The question here is which biaxial strain in the (100) plane brings the volume per atom of Fe2CoNi2Pd3 (Pmmm) to 12.10 Å³ within 0.02 Å³. It is answered with LDA calculations in VASP. At settings other than -1.5, 0, +1.5 and +3 %, no runs could be done.

Starting at 0 % gives a value of 11.97 Å³. Up to this point the value was too low. It is known that stretching a crystal usually gives it more volume, so the search moved to +3 % and obtained 12.22 Å³.

A linear estimate based on the last two runs points to about +1.6 %. We therefore run at +1.5 %, the closest available setting, and obtain 12.10 Å³. This is within the tolerance, so the search ended after three runs.